This search targets a volume per atom of 21.41 Å³ (within 0.04 Å³) for Nb3Sb2 (R-3m) by varying the pressure. All runs use PET-OMat-S in UPET. Calculations were feasible at 0, 1, 2 and 4 GPa and at no other setting.

At 2 GPa, the first calculation yields 21.24 Å³. At this point my result was too low. It is known that pressure lowers the volume per atom, so the next setting I chose was 0 GPa, and it yielded 21.60 Å³. The last two runs, joined by a straight line, put the target at roughly 1.1 GPa. At 1 GPa, the nearest available setting, I find 21.42 Å³. This is close enough to 21.41 Å³ to meet the tolerance, and I stopped there.